## Screening crystals that contain sulfur for a target effective electron mass

I search 10 crystals that contain sulfur for an effective electron mass of 0.38 mₑ, within 0.02 mₑ. Each candidate gets its own TPSS calculation in VASP. These values use structures that I first relax with PBE+D3(BJ). Here is the minimum direct gap for each candidate, as known from earlier calculations.

| candidate | structure | minimum direct gap (eV) |
|---|---|---|
| InSbS3 | C2/m | 1.33 |
| WSeS | P6_3mc | 1.73 |
| Al4Se3S | P3m1 | 2.56 |
| In4Se3S | P3m1 | 0.54 |
| Ga3InSe2S2 | P3m1 | 1.09 |
| MoSeS | P6_3mc | 1.60 |
| HfPtS4 | P2/m | 1.00 |
| TiSnS4 | P-3m1 | 0.58 |
| BiSbS3 | C2/m | 0.64 |
| InSbS3 | R3m | 0.85 |

For crystals that contain sulfur, earlier results show the minimum direct gap and the effective electron mass mostly rising together. I use this to pick the next candidate.

MoSeS goes first, at 0.53 mₑ. Since the result lies above the target, I pick Ga3InSe2S2, whose minimum direct gap is smaller at 1.09 eV. It gives 0.14 mₑ. A straight line through the last two results puts the target at a minimum direct gap of about 1.40 eV. Of the crystals left, InSbS3 (C2/m) comes nearest (1.33 eV), and it gives 0.37 mₑ. It falls within the tolerance, so this crystal is the one, found after three runs.